Finding which of the 14 crystals of space group R3m that contain phosphorus has a bulk modulus of 83 GPa, within 2 GPa, meant calculating the candidates one after the other, which I did with MACE-MPA-0 in MACE.

From earlier calculations, the mean nearest-neighbour distance of each candidate is already known, as the table below shows.

| candidate | mean nearest-neighbour distance (Å) |
|---|---|
| Ga2AsP | 2.408 |
| CsScPBr | 2.953 |
| In5AsP4 | 2.593 |
| Al8As4P3N | 2.270 |
| Al2AsP | 2.403 |
| Ga2B2Sb3P | 2.279 |
| Ga2In3AsP4 | 2.504 |
| Al7Sb3P4 | 2.453 |
| In2AsP | 2.614 |
| K4ZnAsP | 2.867 |
| AlInP2 | 2.428 |
| Al8Sb4AsP3 | 2.464 |
| Al4AsP2N | 2.219 |
| Al2In3Sb4P | 2.658 |

Earlier results for crystals of space group R3m that contain phosphorus show that those with a larger mean nearest-neighbour distance mostly have a lower bulk modulus, and I used this to guide the choice.

For In5AsP4, the first one I calculated, the result was 65 GPa. That is too low, so next I took a crystal with a smaller mean nearest-neighbour distance: AlInP2, whose mean nearest-neighbour distance is 2.428 Å. It gave 84 GPa. That makes this crystal the one being looked for, and the search stops here.